The biaxial strain in the (11-20) plane is varied until the band gap of TaNbAg2O6 (R3) comes to 1.745 eV, within 0.005 eV. The runs use LDA in SIESTA. The crystal structures were relaxed beforehand with r2SCAN. A run can be set up at 0, +0.8, +1.6 and +2.4 %, but not at any other setting.

The search starts at 0 %. The result is 1.836 eV. The first run used a setting at one end of the range, and its result was too high. Only settings on one side of it remain. The next run uses +1.6 % and gives 1.760 eV. The value moved toward the target without reaching it. The next run is further along, at +2.4 %, and gives 1.742 eV. This is within the tolerance, and the search ends after three runs.